We searched 8 crystals that contain cadmium for a crystal whose effective electron mass equals 0.25 mₑ to within 0.01 mₑ, calculating one candidate at a time with r2SCAN in VASP. These calculations were performed on structures previously relaxed with PBE.

For each candidate, the minimum direct gap was already available from earlier calculations and is listed here.

| candidate | minimum direct gap (eV) |
|---|---|
| MgZn2Cd3O6 (Cm) | 0.73 |
| Zn4CdS5 (I-4m2) | 2.20 |
| CdPbS2 (R3m) | 1.71 |
| MgCdSn2O6 (Cm) | 1.75 |
| CdSi2PbO7 (C2) | 1.67 |
| CdSO4 (Pmn2_1) | 3.88 |
| Zn4CdTe5 (I-4m2) | 1.44 |
| MgCd4O5 (R3m) | 0.32 |

Earlier results for crystals that contain cadmium showed that those with a larger minimum direct gap mostly had a larger effective electron mass. This guided the choice of candidates. A first calculation for MgCd4O5 yielded an effective electron mass of 0.10 mₑ. The result was too low, so a crystal with a larger minimum direct gap was chosen next: MgZn2Cd3O6, with a minimum direct gap of 0.73 eV. It gave 0.16 mₑ. A linear estimate from the two most recent results put the target near a minimum direct gap of 1.34 eV. The closest remaining candidate was Zn4CdTe5, with 1.44 eV, which yielded 0.10 mₑ. For Zn4CdTe5, the value moved away from the target in spite of the rule of thumb. Other factors besides the minimum direct gap evidently played a role, and further candidates were calculated. The next candidate, MgCdSn2O6, was chosen for its larger minimum direct gap of 1.75 eV, because the previous value was too low. It gave 0.25 mₑ. This crystal met the requirement, and the search ended after four runs.